At which biaxial strain in the (001) plane does the volume per atom of TiAlNi2 (Heusler) reach 12.09 Å³, within 0.01 Å³? We answer this with calculations using MEAM in LAMMPS. Only the following settings can be used in a run: -1.6, -0.8, 0, +0.8 and +1.6 %.

At +1.6 %, the first run gives 12.27 Å³. The next run uses 0 % and gives 12.20 Å³. This choice follows from two facts: the value so far is too high, and stretching a crystal usually gives it more volume. A straight line through the last two runs reaches the target at about -2.51 %. The nearest available setting is -1.6 %, and it gives 12.09 Å³. This lies within the tolerance around the target, and the search is complete after three runs.